We search 14 crystals that contain lead for a Debye temperature of 505.6 K, within 10.0 K. Candidates are calculated one by one with MACE-MPA-0 in MACE 0.3.16. The table below shows the volume per atom of each candidate, as found in earlier calculations.

| candidate | structure | volume per atom (Å³) |
|---|---|---|
| Ge3Pb | Cm | 27.471 |
| TiAl2PbO6 | P4/mmm | 10.387 |
| TiPbSO2 | P4/mmm | 15.652 |
| Ba4Hf5PbO15 | P4/mmm | 14.773 |
| SrTi2PbO6 | Fm-3m | 12.424 |
| TaAlPb2O6 | Fm-3m | 12.543 |
| ZnPbCl6 | R-3 | 26.197 |
| Hf6GaPb | Pm-3 | 21.325 |
| Sn4PbSe5 | I4/mmm | 28.174 |
| LaNbAlPbO6 | F-43m | 12.438 |
| PbTiO3 | P4mm | 14.435 |
| Li2SnPb | P4/mmm | 21.845 |
| Ti2SnPbO6 | P4/mmm | 12.424 |
| YPbPSe | P4/mmm | 26.233 |

A guide for crystals that contain lead: when the volume per atom is larger, the Debye temperature is mostly lower. Earlier results show this.

1. The first calculation, for Ge3Pb, gives a Debye temperature of 176.4 K.
2. That is too low. So we take a crystal with a smaller volume per atom: Ti2SnPbO6, at 12.424 Å³. It gives 506.6 K.

So this crystal is the one. The search took two runs.